The goal is a net spin moment per atom of 1.44 μB, within 0.05 μB. There are 11 crystals that contain cobalt to choose from, and each is calculated with PBEsol in GPAW only when needed. For each candidate, the volume per atom was obtained in earlier calculations. The values are collected here.

| candidate | volume per atom (Å³) |
|---|---|
| AlCoRh (P3m1) | 12.627 |
| Co2NiIr (P-6m2) | 11.717 |
| MnCoNi2 (C2/m) | 10.764 |
| Co2NiPd (P2_1/m) | 11.627 |
| Fe2Co3Pd3 (P-4m2) | 12.442 |
| Al2CoAg (P4mm) | 14.114 |
| MnCoGe (P6_3/mmc) | 11.794 |
| FeCo (P2_1/m) | 11.025 |
| In2Fe4Co (R-3m) | 13.410 |
| CoCuAu2 (C2/m) | 14.514 |
| Hf2CoNi3Si4 (C222) | 13.251 |

Among crystals that contain cobalt, earlier results show that a larger volume per atom mostly goes with a smaller net spin moment per atom. We use this to choose the next candidate.

As a first candidate, FeCo gives 2.15 μB.

Since the result is too high, we pick a crystal with a larger volume per atom, namely Fe2Co3Pd3 (12.442 Å³), and get 1.48 μB.

Here the search ends, since this is the crystal we wanted.